Target: a band gap of 1.186 eV for Hg6Si2O7 (C2/m), within 0.030 eV. Setting varied: biaxial strain in the (010) plane. Method: PBEsol in VASP. Values are available at -2, -1, 0, +1 and +2 %. Other settings have no entries.

Run 1 is at 0 %. The result is 1.333 eV.
This is too high. One run does not show which way to go, so a second run is made at +1 %. It gives 1.194 eV.
This matches the target of 1.186 eV within the tolerance. The search stops after two runs.